Looking for the number of layers that gives SnO (P4/nmm) a minimum direct gap of 2.22 eV (within 0.07 eV). Using PBE+D3(BJ) in GPAW. The available settings are 1, 2, 3 and 4 layers. Nothing in between can be run.

Initial setting 1 layer. Got 3.20 eV. The value from the first run was too high. That run was already at an end of the available settings. So the search moves to the one side left. Next is 3 layers, with 1.91 eV. Target lies between the results at 1 layer and 3 layers. Next: 2 layers, in between. It gives 2.18 eV. This is within the tolerance of the target. The search ends.